This search examines 12 crystals with the half-Heusler structure for a maximum zone-centre phonon frequency without LO shift of 257.21 cm⁻¹, with a tolerance of 6.00 cm⁻¹. Each candidate is calculated individually with PBE, using CP2K.

For each candidate, the mean nearest-neighbour distance is available from earlier calculations. The values are as follows.

```
candidate  mean nearest-neighbour distance (Å)
TiPtSi                                  2.5541
NiPtSi                                  2.4328
GaCuSi                                  2.5195
MnPtAs                                  2.6101
ScHgGe                                  2.8347
ScNiSb                                  2.6553
MnPtP                                   2.5414
SrCuSb                                  2.9645
YNiBi                                   2.8205
LaPtBi                                  3.0303
ZrSeO                                   2.5977
YPtSb                                   2.8720
```

The choice of candidates is guided by earlier results for crystals with the half-Heusler structure, in which a larger mean nearest-neighbour distance mostly accompanies a lower maximum zone-centre phonon frequency without LO shift. Starting with ScNiSb, one obtains a maximum zone-centre phonon frequency without LO shift of 231.82 cm⁻¹. The value is below the target. A smaller mean nearest-neighbour distance is therefore sought, and ZrSeO (2.5977 Å) is calculated next, giving 260.45 cm⁻¹. It is thus the crystal that was sought, and the search ends here.